**Picking a crystal by its change in volume per atom: a look at point defects in crystals that contain tellurium**

Out of 13 point defects in crystals that contain tellurium, which one comes to a change in volume per atom of -5.1 %, within 0.1 %? We check the candidates one after another with CHGNet 0.3.0 in the chgnet package.

From previous calculations, the candidates have these values of distance to the site's neighbours:

```
candidate	crystal structure	defect	mean distance to neighbours (Å)
K2Te	Immm	Bi-doped, +1% biaxial strain in the (110) plane, cell of 24 atoms	3.733
Cd2Hg3Te3Se2	Cm	Sb-doped, cell of 30 atoms	2.795
Sn4Te2SeS5	Cm	25% I	3.337
MgCd3Te4	R3m	6.25% As	2.642
GaInCu2Te4	I-4	Pb-doped, cell of 32 atoms	3.070
ZnInAsTe	R3m	Cl-doped, cell of 28 atoms	2.823
BeTe	zinc blende	12.5% S	2.219
HgCdTe2	P3m1	11.1% Al	2.642
Mg3Zn5Te8	Pmm2	Ag-doped, cell of 32 atoms	2.795
Cd2TeS	P3m1	16.7% Sb, +3% biaxial strain in the (0001) plane	2.798
Cd3Hg2Te3Se2	R3m	Al-doped, cell of 30 atoms	2.641
ZnHgTeS	R3m	14.3% As	2.476
MgCdTeS	P3m1	Ga-doped, +1% biaxial strain in the (0001) plane, cell of 36 atoms	2.606
```

The choice is guided by a pattern seen earlier in point defects in crystals that contain tellurium. Those whose distance to the site's neighbours is larger mostly have a larger change in volume per atom. We start with Al-doped Cd3Hg2Te3Se2, which comes out at -1.2 %. The value lies above the target. A crystal with a smaller distance to the site's neighbours should help, so BeTe with 12.5% S (2.219 Å) is next, giving -5.1 %. That settles it: this crystal is the one we were after.